Here we're looking for the pressure that gives Sr2HfSnO6 (P4/mmm) a mean nearest-neighbour distance of 2.180 Å, within 0.002 Å. The calculations are done with PBEsol in VASP 6.6.1. We can only run it at 0, 2.5, 5, 7.5 and 10 GPa, so those are the settings to pick from.

First try: 0 GPa, which gives 2.202 Å.

So far the result is too high. The physics helps here: pressure usually brings the atoms closer together. Following that, we pick 5 GPa, which comes out at 2.181 Å.

This is close enough to 2.180 Å, within the tolerance, so the search is done after two runs.